Search among 11 crystals of two elements for a transverse speed of sound of 1.9 km/s, within 0.1 km/s. Method: PET-OMAD-S in UPET, one candidate per run. The mean nearest-neighbour distance of each candidate is known from earlier calculations:

\begin{tabular}{lrr}
\hline
candidate & structure & mean nearest-neighbour distance (Å) \\
\hline
Ba3Li & Fm-3m & 3.9545 \\
Ni3S2 & R32 & 2.2178 \\
VB2 & P6/mmm & 1.9072 \\
PtBi & NiAs type & 2.8066 \\
Ge3C & Pmn2\_1 & 2.0185 \\
Hf3Pd5 & P4/mmm & 2.7609 \\
InAs & wurtzite & 2.6365 \\
AlMo3 & Pm-3n & 2.5320 \\
SrSi2 & P4\_332 & 2.6611 \\
NiTe & NiAs type & 2.6200 \\
Si7Sn & P-43m & 2.3932 \\
\hline
\end{tabular}

Among crystals of two elements, a larger mean nearest-neighbour distance mostly goes with a lower transverse speed of sound, according to earlier results. The search uses this. The search begins with InAs, which gives 2.1 km/s. Too high. Next is SrSi2, with the larger mean nearest-neighbour distance of 2.6611 Å, giving 3.0 km/s. The result for SrSi2 moved away from the target, against the rule of thumb. Mean nearest-neighbour distance is not all that counts. The search continues. A candidate with a larger mean nearest-neighbour distance should bring the value down. The next one is PtBi, whose mean nearest-neighbour distance is 2.8066 Å, and it gives 1.4 km/s. A straight line through the last two results puts the target at a mean nearest-neighbour distance of about 2.7611 Å. Nearest among those left: Hf3Pd5 (2.7609 Å), giving 1.9 km/s. This crystal matches the target of 1.9 km/s. The search ends after four runs.